The task is to find the share of P replaced by As at which Al3Ga2InP6 (Cm) has a lattice parameter b of 12.20 Å. A deviation of 0.02 Å is allowed. Each run is a calculation with MACE-MPA-0+D3(BJ), done in MACE. Only the following settings can be computed: 0, 33.3, 66.7, 83.3 and 100 %.

We start at 83.3 %. The result is 12.11 Å. The value falls short of the target. A second point is needed to see the trend. At 33.3 % we get 11.90 Å. The last step went the wrong way. So the next run is at 100 %, on the other side. It gives 12.20 Å. The target of 12.20 Å is reached within the tolerance. The search ends after three runs.